## Searching among crystals that contain niobium for a given density of states near the Fermi level

Which of 13 crystals that contain niobium reaches a density of states near the Fermi level of 0.506 states/eV per atom, within 0.030 states/eV per atom, is settled by calculation. With PBEsol in SIESTA 5.4.2, the candidates are treated one at a time. The table below lists the volume per atom of each candidate, as known from earlier calculations.

```
candidate          volume per atom (Å³)
NbMoCN (R3m)                     10.667
NbB2 (P6/mmm)                     9.145
Nb2BO (R-3m)                     11.689
TiNb2MoN4 (P3m1)                 10.200
Nb2W2Mo (Cm)                     16.303
Ta4NbC5 (C2/m)                   10.989
NbPt (CsCl type)                 16.606
TaNbSi2 (R-3m)                   16.650
NbAlSe2O2 (Cmmm)                 15.378
NbP (zinc blende)                21.280
NbW (Cmme)                       16.589
Cs2NbF6 (P-3m1)                  18.489
NbAlRhRu (P4mm)                  14.441
```

In earlier results for crystals that contain niobium, the crystals whose volume per atom is larger mostly have a density of states near the Fermi level that is higher. This trend guides the choice.

For NbAlSe2O2, the first candidate, the calculation gives a density of states near the Fermi level of 0.407 states/eV per atom. To bring the value up, we move to a larger volume per atom and take Nb2W2Mo, at 16.303 Å³. The calculation gives 0.501 states/eV per atom. The result meets the target of 0.506 states/eV per atom within the tolerance, and this crystal is the one sought.